For Nb (bcc), we look for the biaxial strain in the (001) plane at which the volume per atom comes to 18.111 Å³ within 0.020 Å³. All runs use r2SCAN and are done in VASP 6.6.1. Runs can be done at 0, +0.8, +1.6 and +2.4 %, but not at any setting in between or beyond.

The first run, at 0 %, gives 17.946 Å³. The current result is too low. Given that stretching a crystal usually gives it more volume, the setting +0.8 % is the sensible next step, and it yields 18.073 Å³. The direction was right, but the step fell short. Continuing to +2.4 % gives 18.275 Å³. The target lies between the results at +0.8 % and +2.4 %, so the next run is at +1.6 %, between the two. It gives 18.179 Å³. We stop here without a hit. The results for +0.8 % and +1.6 % bracket 18.111 Å³, and no setting lies between these two. Neither is within the tolerance. The closer one is +0.8 %, giving 18.073 Å³, and a straight-line estimate puts the target at about +1.09 %.